This search targets a strain normal to the plane of 0.357 %, within 0.070 %, for B2PN (R3m), varying the biaxial strain in the (0001) plane. All runs use GFN1-xTB in tblite. Calculations are available only at the following settings: -2, -1, +1 and +2 %.

At +1 %, the first run yields -0.323 %. It is known that a crystal that is stretched in a plane usually gets thinner across it. As the value was too low, the search moved to -2 %, and the result was 0.689 %. A straight line through the last two runs reaches the target at about -1.0 %. The nearest available setting is -1 %, which gives 0.334 %. This meets the target within the tolerance. In total, three runs were needed.

The following table summarizes every run described in the text, in the sequence in which it was performed.

| strain (%) | normal strain (%) |
|---|---|
| 1 | -0.323 |
| -2 | 0.689 |
| -1 | 0.334 |